We want to know at what biaxial strain in the (100) plane the volume per atom of Ca4SnPbO8 (P2/m) comes to 13.304 Å³, give or take 0.030 Å³. To find out, we run PET-OMAD-S in UPET. You can pick from -3, -2, -1 and 0 %, and no other settings are possible for the runs.

We start at -3 % and get 12.746 Å³.

We know that stretching a crystal usually gives it more volume. With the current value too low, that points towards -2 %, and the run there gives 12.927 Å³.

From the last two runs, a linear estimate puts the target at roughly +0.1 %. We run at 0 %, as close as we can get, and obtain 13.295 Å³.

We stop at 0 %, where the value of 13.295 Å³ meets the target. In total we made three runs.